Calculations with PBEsol in GPAW 26.7.0 search 13 crystals that contain cobalt for a volume per atom of 11.809 Å³, within 0.200 Å³, one candidate at a time. The known mean atomic mass of the candidates is collected in the following table.

| candidate | structure | mean atomic mass (u) |
|---|---|---|
| TaCo2Rh | P4/mmm | 100.4 |
| FeCo2Sn3 | Cmmm | 88.3 |
| CoNiPt2 | P3m1 | 126.9 |
| MnAlCo2 | Heusler | 49.9 |
| Co2NiPdSi3Ge | Pm | 55.0 |
| Co3Pb2S2 | R-3m | 93.6 |
| Co7Pd | Fmmm | 64.9 |
| Al3CoPtIr | P4mm | 87.9 |
| MnCo2CuGe2 | P-3m1 | 63.6 |
| AlCoCu | Pmmm | 49.8 |
| CoRuB2 | P2_1/m | 45.4 |
| Al4CoNi2Cu | Pmmm | 43.5 |
| Al4CoRh2Ru | P4mm | 59.2 |

Among crystals that contain cobalt, a higher mean atomic mass mostly goes with a larger volume per atom, as earlier results show. The search uses this to pick candidates.

First in line is TaCo2Rh, with a calculated volume per atom of 12.587 Å³. Too high, so we pick a crystal with a lower mean atomic mass. The choice is FeCo2Sn3, at 88.3 u, which gives 16.620 Å³. Against expectation, FeCo2Sn3 lands further from the target. The mean atomic mass alone does not govern the result, so we keep searching. To bring the result down, the next candidate is Al4CoNi2Cu, whose mean atomic mass of 43.5 u is lower. It gives 11.934 Å³. This meets the target of 11.809 Å³, so this crystal is the one sought.